At which biaxial strain in the (100) plane does the mean nearest-neighbour distance of MgHgF4 (Cmmm) come to 2.077 Å, within 0.002 Å? Runs with CHGNet 0.3.0 in the chgnet package were made to find out. Only the settings -1.6, -0.8, 0, +0.8 and +1.6 % were available for the runs.

The run at 0 % came first and gave 2.071 Å. The value so far was too low. Since stretching a crystal usually moves its atoms apart, the next run used +1.6 %, which gave 2.084 Å.

A linear estimate from the last two runs put the target at about +0.74 %. The run was made at +0.8 %, the nearest available, and gave 2.077 Å. This was close enough to 2.077 Å, and the search was closed after three runs.